This search covers 9 films with (100) faces. The target is an ionisation energy of 5.3 eV, within 0.1 eV. We run PBE in the unnamed code for one candidate at a time.

Earlier calculations provide one more number per candidate, the band gap. See the table.

```
candidate        crystal structure    film  band gap (eV)
Ag2S(100)                     Cmcm   6.9 Å          1.412
SrZrTiPbO6(100)                I-4  11.4 Å          2.573
Na3BiO4(100)                 I-42m  10.5 Å          0.833
Si2GeC(100)                 Pmn2_1   6.7 Å          0.566
In5AsN4(100)                  Imm2   7.3 Å          0.480
TiNbO4(100)                P-42_1m   9.5 Å          0.147
CdSn2O3(100)                  C2/m   4.6 Å          0.997
PbSbClO2(100)                 Cmcm  11.4 Å          1.857
ZnSiO3(100)                   C2/m  14.9 Å          1.415
```

For films with (100) faces, earlier results show that a larger band gap mostly goes with a higher ionisation energy. We use this to pick the next candidate. The search begins with CdSn2O3(100), which gives 4.4 eV. The value is below the target. So the next crystal should have a larger band gap. PbSbClO2(100) has 1.857 eV, and it gives 6.1 eV. The linear estimate for the band gap is about 1.452 eV. No crystal left matches it exactly. ZnSiO3(100) comes closest with 1.415 eV and gives 6.4 eV. ZnSiO3(100) gives a result further from the target. This contradicts the rule of thumb. Other things besides the band gap matter. We keep searching. Since the result was too high, we chose Ag2S(100), with a smaller band gap (1.412 eV). Its result was 5.3 eV. The search ends here, after four runs. This is the crystal we looked for.